### Locating a crystal with a specified minimum direct gap among crystals that contain selenium

This search aimed to find, among 12 crystals that contain selenium, one whose minimum direct gap came within 0.010 eV of 0.967 eV. Each candidate was calculated in turn with PBE+D3 using GPAW. The crystal structures had been relaxed with PBE+D3(BJ) before these calculations were made.

For all candidates, the mean atomic mass had already been established. It is listed below.

```
candidate	structure	mean atomic mass (u)
GaIn2Se2S	Cm	82
Ga4Te2SeS	P3m1	81
Ga3InSe4	Cm	80
GaInSe2	Pm	86
GaInSe2	Pmn2_1	86
SnSeS	P2/m	77
BiSbTeSe2	C2/m	123
Sb2TeSeS	R3m	96
In4Se3S	P3m1	91
Ga4TeSe2S	P3m1	75
Ga2TeSe	P3m1	87
In2SeS	R3m	85
```

For crystals that contain selenium, a higher mean atomic mass had mostly coincided with a smaller minimum direct gap in earlier results, so candidates were selected with this in mind. The search began with GaInSe2 (Pmn2_1), which gave 0.485 eV. The result was too low. A candidate with a lower mean atomic mass was therefore chosen, SnSeS at 77 u, and it gave 0.969 eV. This crystal met the target within the tolerance, which concluded the search after two runs.